At what biaxial strain in the (110) plane does the mean nearest-neighbour distance of Si3Ge (P-4m2) reach 2.3866 Å, within 0.0010 Å? This is determined by calculations with PET-OMAD-S in UPET 0.3.1. Runs can be carried out at the following settings only: 0, +1.2, +2.4 and +3.6 %.

Starting at 0 %, the result is 2.3659 Å. As stretching a crystal usually moves its atoms apart, and the present result is too low, the setting +2.4 % lies on the appropriate side. Its run gives 2.3860 Å. This value meets the tolerance, and no further runs are needed.